The question for SrSe (rock salt) is which share of Se replaced by S gives a Young's modulus of 81.74 GPa within 0.70 GPa. Runs with PBEsol in VASP 6.6.1 settle it. Runs are possible only at 0, 25, 50, 75 and 100 %, so the answer is limited to these settings.

We start at 100 % and obtain 85.37 GPa. Run one was made at the edge of the available settings. Its value was too high, which leaves settings on one side only. Setting 75 % comes next and gives 81.60 GPa. That meets the target of 81.74 GPa within the tolerance. The search ends after two runs.